Target shear modulus: candidates from crystals of space group P4/mmm that contain oxygen

This search goes through 11 crystals of space group P4/mmm that contain oxygen one at a time, calculating the shear modulus with r2SCAN in the unnamed code, until one reaches 147.22 GPa within 4.00 GPa.

Earlier calculations give the following values of volume per atom for the candidates.

| candidate | volume per atom (Å³) |
|---|---|
| Ba2TiRuO6 | 12.715 |
| YCd4PO4 | 16.428 |
| ZnCdCu2O4 | 10.458 |
| YCd4SbO4 | 17.879 |
| YCd4AsO4 | 16.840 |
| K3Ta2NbO9 | 12.725 |
| Ba3Hf2SnO9 | 14.421 |
| LaYAl2O6 | 10.421 |
| ZrTiPb2O6 | 13.268 |
| BaCaSn2O6 | 13.513 |
| YCd4BiO4 | 18.340 |

Among crystals of space group P4/mmm that contain oxygen, a larger volume per atom has mostly gone with a lower shear modulus in earlier results. The search uses this as a guide.

1. The first candidate is YCd4PO4, and its shear modulus comes out as 40.08 GPa.
2. Below target, hence a candidate with a smaller volume per atom: LaYAl2O6, with 10.421 Å³, giving 146.39 GPa.

That matches the target of 147.22 GPa. Search closed after two runs.